**Target density for CdCu4HgSn2Te8 (Amm2): a search over the pressure**

I looked for the pressure at which the density of CdCu4HgSn2Te8 (Amm2) reaches 7.19 g/cm³, within 0.04 g/cm³, by calculating it with PBEsol in VASP 6.6.1. Only 0, 2, 4 and 8 GPa can be used as settings.

Starting at 2 GPa, I obtain 6.65 g/cm³. I found the value to be too low. As pressure raises the density, the next setting to try was 4 GPa, and it gave 6.86 g/cm³. Drawing a straight line through the two most recent results puts the target at roughly 7.1 GPa. The nearest setting I can use is 8 GPa. It gives 7.21 g/cm³. That is close enough to the target of 7.19 g/cm³, and no further runs were needed.